Target mean nearest-neighbour distance for LuNi5 (P6/mmm): a search over shear strain between [0001] and [11-20]

The question addressed is which shear strain between [0001] and [11-20] gives LuNi5 (P6/mmm) a mean nearest-neighbour distance of 2.4684 Å to within 0.0010 Å. The answer comes from a series of PBE calculations in VASP. Runs are possible only at the following settings: 0, +1.12, +2.25 and +3.38 %.

At 0 %, the starting point, the result is 2.4827 Å. With the starting setting at the edge of what is available and its result above the target, the search can only proceed in one direction. It moves to +2.25 %, where the calculation returns 2.4689 Å. This meets the target within the allowed tolerance, and the search ends with two runs in total.